# Search over the share of Al replaced by In for a specified volume per atom in Al2Ga2Sb3As (R3m)

The aim here is to find the share of Al replaced by In at which Al2Ga2Sb3As (R3m) has a volume per atom of 28.5 Å³, within 0.2 Å³, using PET-OMat-S calculations in UPET 0.3.1. The permitted settings are fixed at 0, 16.7, 66.7, 83.3 and 100 %, and no other values can be requested.

The search begins with a run at 83.3 %. The result is 31.0 Å³.

This is too high, and one run does not show which way to go, so a second run is made at 100 %. It gives 31.5 Å³.

This moved away from the target. Going in the opposite direction, 16.7 % gives 28.9 Å³.

The last two runs, joined by a straight line, point to about 4 %. Running at the nearest available setting, 0 %, gives 28.4 Å³.

As this falls within the tolerance, the search is complete after four runs.